The aim is the biaxial strain in the (001) plane that brings the strain normal to the plane of GeSnC14 (P-4m2) to -0.6 %, within 0.1 %. Calculations with MACE-MPA-0 in MACE 0.3.16 answer this. Runs exist for -1, -0.5, +0.5 and +1 % and for no other setting.

The calculation at +1 % comes first and gives -0.9 %. The result is too low. It is known that a crystal that is stretched in a plane usually gets thinner across it, which points to +0.5 %. The run at +0.5 % gives -0.4 %. Between the neighbouring settings +0.5 % and +1 % the result passes the target of -0.6 %, yet neither run is within tolerance. The nearest result is -0.4 %, from +0.5 %. Interpolating linearly gives about +0.70 % for the target.